# The share of As replaced by Sb needed for a target density in Al3As2P (Cm)

We want the share of As replaced by Sb at which Al3As2P (Cm) has a density of 3.28 g/cm³, to within 0.02 g/cm³. To find it we run r2SCAN in VASP at several settings. Only 0, 25, 50, 75 and 100 % are available as settings for a run.

We start at 100 % and get 3.76 g/cm³. The first run sat at one end of the available range and came out too high, so only settings on one side remain. The next run uses 75 % and gives 3.67 g/cm³. Going further in the same direction, we run at 50 % and obtain 3.55 g/cm³. The last step went the right way but not far enough, so we go further, to 25 %. It gives 3.43 g/cm³. We moved in the right direction, just not far enough. The next run is at 0 %, further on, and gives 3.29 g/cm³. The result lies within the tolerance, and we stop the search at this point.